A scan over the strain along [001] under uniaxial stress to reach a wanted mean nearest-neighbour distance for SiC (zinc blende)

The question here is at which strain along [001] under uniaxial stress the mean nearest-neighbour distance of SiC (zinc blende) reaches 1.8894 Å, within 0.0006 Å. We answer it with PBEsol calculations in VASP. Runs can be done at -1, 0, +1 and +2 %, but not at any setting in between or beyond.

A first calculation at 0 % yields 1.8876 Å. So far the value is too low. Since stretching a crystal usually moves its atoms apart, the next setting to try is +2 %, which gives 1.8941 Å.

A straight line through the last two runs reaches the target at about +0.6 %. The nearest available setting is +1 %, which gives 1.8907 Å. We stop here without a hit. The results for 0 % and +1 % bracket 1.8894 Å, and no setting lies between these two. Neither is within the tolerance. The closer one is +1 %, giving 1.8907 Å, and a straight-line estimate puts the target at about +0.6 %.